Which of 11 crystals that contain cadmium has a band gap of 0.616 eV, within 0.060 eV? The band gap is calculated with PW91 in GPAW, one candidate at a time. Structures were relaxed beforehand with r2SCAN. Already available for every candidate is its mean atomic mass:

```
candidate,structure,mean atomic mass (u)
Cd5PbTe6,C2/m,127.90
CdGeAs2,I-42d,83.72
Tl2CdGeTe4,I-42m,138.03
Mg2In2CdSiO8,Cm,39.05
Cd4TeSeS2,Cm,90.04
KCdCO3F,P-6m2,32.93
CdTe,zinc blende,120.00
Zn2Cd3Te5,Imm2,110.60
ZnCd3Se4,Pc,89.81
Mg4Cd4Te5Se3,Pm,88.86
ZnCdSi2Bi4,I-4,133.73
```

The mean atomic mass serves as a guide here, since earlier results for crystals that contain cadmium show that a higher mean atomic mass mostly comes with a smaller band gap.

ZnCdSi2Bi4 comes first and gives 0.000 eV. Since that is too low, ZnCd3Se4, with a lower mean atomic mass of 89.81 u, is next. Result: 0.642 eV. It meets the target 0.616 eV, and the search ends with this crystal.